## Searching crystals of space group C2 for a given formation energy

Goal: a formation energy of -1.869 eV/atom, with a tolerance of 0.100 eV/atom. Candidates: 14 crystals of space group C2. Method: PBEsol in VASP 6.6.1, one crystal per run. Earlier calculations give the mean nearest-neighbour distance of each candidate:

```
candidate,mean nearest-neighbour distance (Å)
Zn6Te2Se3S,2.4243
Ga2CdSe2S2,2.3609
Pd5Pt3Mo4,2.7041
Sn4TeSeS6,2.4548
NbCrP8,2.2313
Cu2Ag4AsPSe8,2.3915
LuScSi2O7,1.7260
SiSnSe4,2.3538
Li7Mn4RhO12,1.9557
Zr2HfTiS4O4,2.0937
Al2Ga2Bi2SbP,2.5134
TiSi2GeO8,1.6523
ZnIn4CdSe8,2.5457
AlGa3Ag4Te4Se4,2.5303
```

Earlier results for crystals of space group C2 show that a larger mean nearest-neighbour distance mostly goes with a higher formation energy. This guides the choice. To begin, Pd5Pt3Mo4 was calculated. It gives -0.257 eV/atom. The last result is above the target, so the search moves to a smaller mean nearest-neighbour distance. NbCrP8, with 2.2313 Å, gives -0.374 eV/atom. Too high. A crystal with a smaller mean nearest-neighbour distance comes next: LuScSi2O7, at 1.7260 Å. It gives -3.333 eV/atom. Joining the last two results by a straight line points to a mean nearest-neighbour distance of roughly 1.9760 Å. Li7Mn4RhO12 lies nearest with 1.9557 Å and yields -1.880 eV/atom. At -1.880 eV/atom, Li7Mn4RhO12 is close enough to -1.869 eV/atom. This took four runs in all.